At which share of Bi replaced by Sb does the density of BiBrO (P4/nmm) come to 6.638 g/cm³, give or take 0.100 g/cm³? We answer this with SevenNet-l3i5+D3(BJ) runs in SevenNet. The available settings are limited to 0, 25, 50, 75 and 100 %, and the answer must be sought among these.

At 50 % the first run comes out at 7.095 g/cm³.
Too high so far. To see which direction helps, a second run at 0 %: 8.171 g/cm³.
Going by a linear estimate, about 71 %. The nearest setting is 75 %, giving 6.574 g/cm³.
Close enough to 6.638 g/cm³, so we're done.